## Target transverse strain of Co2Ni2Si3Ge (Pm): determination of the strain along [001] under uniaxial stress

Target: a transverse strain of −0.346 % for Co2Ni2Si3Ge (Pm), within 0.080 %, set by strain along [001] under uniaxial stress. Runs use PBEsol in VASP 6.6.1. The choice of setting is restricted to -2, -1, +1 and +2 %.

Starting at −2 % gives 0.780 %.

So far the value is too high, and a crystal that is stretched in one direction usually shrinks across it. This points to +1 %, which gives −0.372 %.

The target −0.346 % is met within the tolerance, which ends the search after two runs.